Adjusting share of Ge replaced by Si to reach a target formation energy in Ge3N4 (I-43d)

Using PET-OMat-S+D3(BJ) in UPET 0.3.1, runs on Ge3N4 (I-43d) are made at several values of share of Ge replaced by Si until the formation energy comes to −0.675 eV/atom, within 0.050 eV/atom. Calculations could be carried out only at the following settings: 0, 16.7, 50, 83.3 and 100 %.

The first run, at 83.3 %, gave −1.030 eV/atom.

The value falls short of the target, and one run alone does not indicate the direction. A second run at 50 % gave −0.686 eV/atom. This result falls within the accepted tolerance around the target of −0.675 eV/atom. No further setting was tested.